**Dependence of the band gap of AlN (wurtzite) on strain along [1-100] under uniaxial stress**

This section determines, by PBEsol calculations in SIESTA 5.4.2, the strain along [1-100] under uniaxial stress that brings the band gap of AlN (wurtzite) to 4.292 eV within 0.010 eV. Only the settings -1.2, 0, +1.2 and +2.4 % can be computed.

Run 1: at +1.2 %, result 4.114 eV. The value falls short of the target, and the direction of the dependence is not yet known. A second run at +2.4 % gives 4.008 eV. Assuming a straight line through the last two results, the target lies near -0.8 %. The run is made at the closest available setting, -1.2 %, and gives 4.298 eV. The result lies within the tolerance, so the search ends here.

Every run from the preceding description appears in the table below, in sequence.

<table>
<tr><th>strain (%)</th><th>band gap (eV)</th></tr>
<tr><td>1.2</td><td>4.114</td></tr>
<tr><td>2.4</td><td>4.008</td></tr>
<tr><td>-1.2</td><td>4.298</td></tr>
</table>